For Cs2CdSnI6 (P4/m), the biaxial strain in the (100) plane is sought at which the density equals 4.46 g/cm³ to within 0.01 g/cm³. The runs are done with PBE in GPAW. Runs are available only at -0.75, 0, +0.75 and +1.5 %.

A first calculation at -0.75 % yields 4.56 g/cm³. So far the value was too high. The next setting, 0 %, lies on the side indicated by the fact that stretching a crystal usually lowers its density. Its result was 4.53 g/cm³. By a straight line through the two latest values, the target lies at about +1.75 %. At +1.5 %, the nearest setting, the result is 4.47 g/cm³. This is within the tolerance. The search ends after three runs.